### Which of the crystals that contain zinc has the wanted basal-plane thermal expansion coefficient at 300 K

We look for a crystal among 15 crystals that contain zinc whose basal-plane thermal expansion coefficient at 300 K is 16.55 ×10⁻⁶/K, to within 0.60 ×10⁻⁶/K. Candidates are calculated one by one with PBEsol in VASP. We already have the formation energy of every candidate from earlier calculations. These values are:

| candidate | structure | formation energy (eV/atom) |
|---|---|---|
| NaZnAs | P4/nmm | −0.40 |
| ZnGeN2 | R-3m | 0.06 |
| NaZnP | P4/nmm | −0.41 |
| Zn2CdTeS2 | P3m1 | −0.55 |
| YZn5 | P6/mmm | −0.31 |
| ZnBeCdTe3 | P3m1 | −0.32 |
| ZnTe | wurtzite | −0.39 |
| ZnSe | wurtzite | −0.66 |
| Zn2TeS | R3m | −0.53 |
| CdZnS2 | P3m1 | −0.69 |
| KZnSb | P4/nmm | −0.34 |
| MgZnBeTe3 | P3m1 | −0.47 |
| ZnS | wurtzite | −0.81 |
| Zn2CdS3 | P3m1 | −0.72 |
| Zn2TeS | P3m1 | −0.53 |

In earlier results for crystals that contain zinc, the basal-plane thermal expansion coefficient at 300 K was mostly larger when the formation energy was higher. The next candidate is chosen with this in mind. We start with CdZnS2. Its basal-plane thermal expansion coefficient at 300 K is 6.37 ×10⁻⁶/K. Since the value falls short of the target, YZn5 was taken next because of its higher formation energy of −0.31 eV/atom. The result is 16.45 ×10⁻⁶/K. This crystal meets the target of 16.55 ×10⁻⁶/K, and the search stops after two runs.